Among 10 crystals of space group Immm that contain oxygen, which has a band gap of 1.26 eV, within 0.10 eV? To find out, we calculated the band gap of one candidate at a time with r2SCAN in GPAW 26.7.0. Earlier calculations give the formation energy of every candidate. These values are collected in the table below.

<table>
<tr><th>candidate</th><th>formation energy (eV/atom)</th></tr>
<tr><td>ZrHf3O8</td><td>−3.7443</td></tr>
<tr><td>Sr2CuO3</td><td>−2.2832</td></tr>
<tr><td>HfNb3O8</td><td>−2.9692</td></tr>
<tr><td>HfSiSn2O8</td><td>−2.4730</td></tr>
<tr><td>Ir3RuO8</td><td>−1.0241</td></tr>
<tr><td>Ba2PdO3</td><td>−2.1442</td></tr>
<tr><td>ZrSi2O6</td><td>−2.3435</td></tr>
<tr><td>HfSi2SnO8</td><td>−2.6444</td></tr>
<tr><td>HfSi2GeO8</td><td>−2.6422</td></tr>
<tr><td>Sr2NiTeO6</td><td>−1.9612</td></tr>
</table>

For crystals of space group Immm that contain oxygen, earlier results indicate that the band gap is mostly smaller where the formation energy is higher. The choice of candidates follows this trend. The search begins with HfSi2GeO8. Its band gap is 3.19 eV. This is too high, so the next candidate should have a higher formation energy. We chose Sr2NiTeO6, with a formation energy of −1.9612 eV/atom, which gives 1.64 eV. The value lies above the target. A crystal with a higher formation energy is therefore next: Ir3RuO8, whose formation energy is −1.0241 eV/atom. It gives 0.00 eV. The search did not yield a suitable crystal for the target of 1.26 eV. Based on the values obtained and the rule used to choose candidates, such a crystal should have a formation energy between −1.9612 eV/atom and −1.0241 eV/atom. There is no untried candidate in this range. The nearest value was that of Sr2NiTeO6, 1.64 eV.